## Adjustment of biaxial strain in the (001) plane to meet an in-plane stress specification for LiCl (rock salt)

This memo reports a search for the biaxial strain in the (001) plane at which LiCl (rock salt) has an in-plane stress of 1.24 GPa, to within 0.10 GPa. All runs use PBEsol in the unnamed code. Runs are available only at -2, -1, +1 and +2 %.

A first calculation at +1 % returns 0.66 GPa.

So far the value is too low, and more stretching needs more tensile stress. On that basis +2 % is next. Outcome: 1.23 GPa. That is within tolerance of the target, so the search stops here.